The question is which of 12 crystals that contain tungsten has a volume per atom of 10.54 Å³, within 0.30 Å³. The volume per atom is calculated with PBE in VASP, one candidate at a time.

Below is the mean atomic mass of each candidate, which is known in advance.

```
candidate      structure  mean atomic mass (u)
Zr9Mn3NiW       P6_3/mmc                  87.7
TiV2WO8             P2/m                  38.5
W3MoB8              P3m1                  61.2
VWSi                I4mm                  87.6
WSi2              P6_422                  80.0
VWB2                Pmm2                  64.1
TaW3                Ama2                 183.1
HfW2         cubic Laves                 182.1
WMoO5               I4mm                  51.4
ZrTa2Nb2WN6          P-6                  75.6
SrLaTlWO6          F-43m                  71.1
NbWC2               Pmm2                  75.2
```

To pick the next candidate, it helps that earlier results for crystals that contain tungsten show the volume per atom mostly rising with the mean atomic mass: a higher mean atomic mass tends to mean a larger volume per atom.

I began with NbWC2 and got a volume per atom of 11.06 Å³. To bring the value down, VWB2 is next, as its mean atomic mass is lower (64.1 u). The result is 10.81 Å³. This crystal matches 10.54 Å³ within tolerance, which ends the search.